**Finding the biaxial strain in the (001) plane that gives ZnS (zinc blende) a chosen phonon-limited electron mobility at 300 K in the strained plane**

For ZnS (zinc blende), which biaxial strain in the (001) plane gives a phonon-limited electron mobility at 300 K in the strained plane of 440.32 cm²/(V s), within 1.00 cm²/(V s)? We answer this with calculations in Quantum ESPRESSO, using PBEsol. Mobilities combine HSE06 bands (VASP) with GGA electron–phonon couplings (Quantum ESPRESSO). The choice of settings is limited to 0, +0.8, +1.6 and +2.4 %, and no further values can be calculated.

Starting at 0 %, we obtain 459.53 cm²/(V s). With the first setting already at the limit of the range and its result too high, every remaining candidate lies on one side. Next in line is +1.6 %, with a result of 447.92 cm²/(V s). From the last two runs, a linear estimate places the target near +2.65 %. The run at +2.4 %, the nearest available, yields 440.49 cm²/(V s). That is close enough to the target to count, and the search ends here.